# Finding the biaxial strain in the (0001) plane at which TaNbN2 (P-6) reaches a wanted strain normal to the plane

This search targets a strain normal to the plane of 1.42 % (within 0.10 %) for TaNbN2 (P-6), varying the biaxial strain in the (0001) plane. All runs use PET-MAD-S 1.6 in UPET. Runs can be performed at -3, -1.5, +1.5 and +3 %, but not at any intermediate setting.

The first calculation, at +1.5 %, yields -0.57 %. So far the value is too low. We know that a crystal that is stretched in a plane usually gets thinner across it, so the search continues with -3 % and obtains 1.40 %. This matches the target of 1.42 % within the tolerance, so the search ends.